The task is to pick from 10 films with (001) faces the one whose surface energy is 1.01 J/m², to within 0.06 J/m². Each candidate in turn is calculated with PET-OMAD-S, using UPET 0.3.1.

We already know the mean nearest-neighbour distances from earlier calculations. They are:

```
candidate     crystal structure    film  mean nearest-neighbour distance (Å)
LaSe(001)             rock salt   9.2 Å                                 2.95
CuAu4(001)                 C2/m  17.5 Å                                 2.67
AgCl(001)             rock salt  16.3 Å                                 2.69
Ca2PN3(001)                Cmce  11.2 Å                                 1.88
RhRu3(001)                 Cmcm   6.5 Å                                 2.57
Ti2N(001)              I4_1/amd   6.7 Å                                 2.03
CaTe(001)             rock salt  12.6 Å                                 3.11
CaSi(001)                  Cmcm   9.7 Å                                 2.72
AgAu2Sn(001)               Cmcm  12.3 Å                                 2.89
Ag(001)                     fcc   8.2 Å                                 2.84
```

A guide for films with (001) faces: when the mean nearest-neighbour distance is larger, the surface energy is mostly lower. Earlier results show this. The first calculation, for AgCl(001), gives a surface energy of 0.18 J/m². This lies below the target. We move to a smaller mean nearest-neighbour distance and pick Ti2N(001) (2.03 Å). It gives 1.89 J/m². Since the value is too high, the next candidate has a larger mean nearest-neighbour distance. That is RhRu3(001), with 2.57 Å. Its result is 2.68 J/m². With RhRu3(001), the value moved away from the target. So the mean nearest-neighbour distance does not settle the result by itself. We keep searching. We need to come down, so we choose CuAu4(001), whose mean nearest-neighbour distance is larger, at 2.67 Å. This gives 1.00 J/m². That matches the target of 1.01 J/m². The search ends here.